# Tuning the pressure of BeS (zinc blende) by isotropic strain

At which isotropic strain does the pressure of BeS (zinc blende) come to 3.26 GPa, within 0.50 GPa? Calculations with r2SCAN in the unnamed code are used to answer this. Results can be obtained for -3, -2.5, -2, -1.5, -1 and -0.5 %, and for no setting in between or beyond.

The initial run is at -2.5 %. It gives 8.53 GPa.

The last result is too high. Given that compressing the lattice raises the pressure, the search moves to -2 %. This setting yields 6.62 GPa.

A linear estimate based on the last two runs gives roughly -1.12 %. The next run uses -1 %, nearest to that, and yields 3.11 GPa.

This meets the target within the tolerance. The search ends after three runs.